Target ionisation energy in films that contain lithium

The search looks among 8 films that contain lithium for one with an ionisation energy of 3.49 eV ± 0.10 eV. Candidates are calculated one by one with PBEsol in VASP. For each candidate, the band gap is known from earlier calculations:

<table>
<tr><th>candidate</th><th>crystal structure</th><th>film</th><th>band gap (eV)</th></tr>
<tr><td>LiBO2(010)</td><td>P2_1/c</td><td>8.7 Å</td><td>5.26</td></tr>
<tr><td>LiGaS2(100)</td><td>Pmn2_1</td><td>9.5 Å</td><td>2.40</td></tr>
<tr><td>Li2MnO2F(010)</td><td>Cc</td><td>4.4 Å</td><td>0.42</td></tr>
<tr><td>Na2Li3I5(110)</td><td>–</td><td>10 Å, Na at the surface</td><td>3.21</td></tr>
<tr><td>Li2ZnGeO4(010)</td><td>C2/m</td><td>7.3 Å</td><td>2.26</td></tr>
<tr><td>LiAsSe2(010)</td><td>Cc</td><td>13.5 Å</td><td>0.60</td></tr>
<tr><td>Li2In2TeS3(11-20)</td><td>–</td><td>8 Å, Te at the surface</td><td>1.90</td></tr>
<tr><td>Li6SbAs(10-10)</td><td>R-3m</td><td>6.5 Å</td><td>0.48</td></tr>
</table>

For films that contain lithium, earlier results indicate that the ionisation energy is mostly higher where the band gap is larger. The choice of candidates follows this trend.

The search begins with LiGaS2(100), which gives 6.11 eV.

To bring the value down, Li6SbAs(10-10) is chosen for its smaller band gap of 0.48 eV. It yields 3.35 eV.

From a straight line through the last two points, the target lies at a band gap of about 0.58 eV, so LiAsSe2(010), the nearest remaining candidate at 0.60 eV, is next and gives 5.22 eV.

After three runs, the search ends without a match. The results and the guiding rule place the required band gap between 0.48 eV and 0.60 eV, but no untried candidate falls in that interval. The nearest value came from Li6SbAs(10-10), with 3.35 eV.